# Tuning the density of Pb3TeSe2 (P-3m1) through the biaxial strain in the (0001) plane

To find the biaxial strain in the (0001) plane at which Pb3TeSe2 (P-3m1) attains a density of 8.05 g/cm³, within 0.01 g/cm³, we performed a series of PW91 calculations with VASP. Since runs are possible only at -1.5, -0.75, 0, +0.75 and +1.5 %, the answer is restricted to these values.

We began at -0.75 %, where the calculation yields 7.99 g/cm³.
It is known that stretching a crystal usually lowers its density. As the current result was too low, this pointed to -1.5 % as the next setting, and the run there gave 8.05 g/cm³.
This value lies within the tolerance, so the search was complete after two runs.